This memo reports a search for the share of Ti replaced by Mo at which HfTiN2 (P-6m2) has a density of states near the Fermi level of 0.39 states/eV per atom, to within 0.01 states/eV per atom. All runs use LDA in Quantum ESPRESSO. Runs are available only at 0, 33.3, 66.7 and 100 %.

Starting at 100 % yields 0.53 states/eV per atom. Too high at the extreme setting means every candidate left lies on one side of it. The next run uses 33.3 % and returns 0.35 states/eV per atom. The runs at 33.3 % and 100 % fall on either side of the target. At 66.7 %, in between, the value is 0.39 states/eV per atom. This lies within tolerance of the target of 0.39 states/eV per atom, and the search ends after three runs.